At which biaxial strain in the (001) plane does the strain normal to the plane of ZrBrN (Pmmn) reach −0.7 %, within 0.1 %? This question is answered by calculations with PBE+D3(BJ) in VASP 6.6.1. The setup permits calculations at -1.6, -0.8, +0.8 and +1.6 %, and no other values can be chosen.

We begin at −0.8 % and obtain 0.7 %. The value obtained so far is too high. Since a crystal that is stretched in a plane usually gets thinner across it, the next run uses +1.6 %, which gives −1.5 %. From the last two runs, a linear estimate gives about +0.73 %. The next run is made at +0.8 %, the setting closest to it, with the result −0.7 %. This agrees with the target of −0.7 % within the tolerance, which concludes the search after three runs.